## The strain along [010] under uniaxial stress required for a chosen uniaxial stress in Cd4TeSe2S (Pmm2)

The uniaxial stress of Cd4TeSe2S (Pmm2) depends on the strain along [010] under uniaxial stress. We seek the setting that gives 0.5 GPa, within 0.1 GPa, using calculations with PET-OMAD-S in UPET. Calculations are available only at the following settings: -2, -1, +1 and +2 %.

Starting at −1 %, we obtain −0.4 GPa. As the value found so far is too low and more stretching needs more tensile stress, the search continues with +2 %. The result at this setting is 0.9 GPa. A linear estimate from the last two results places the target near +1.1 %. We therefore run at +1 %, the nearest setting available, and obtain 0.5 GPa. This lies within the tolerance of the target, and the search ends here after three runs.